For PtSnSe4 (single layer), the biaxial strain in its plane is varied until the band gap comes to 0.66 eV within 0.01 eV. Method: PBEsol, program: VASP 6.6.1. The available settings are limited to -2, -1, 0, +1 and +2 %.

The first run is made at 0 %. Result: 0.80 eV. Too high, but one run does not show which way to go. At +1 %, 0.85 eV is obtained.

A straight line through the last two runs reaches the target at about −2.8 %. The nearest available setting, −2 %, gives 0.66 eV. The result lies within the tolerance of the target, so the search was ended after three runs.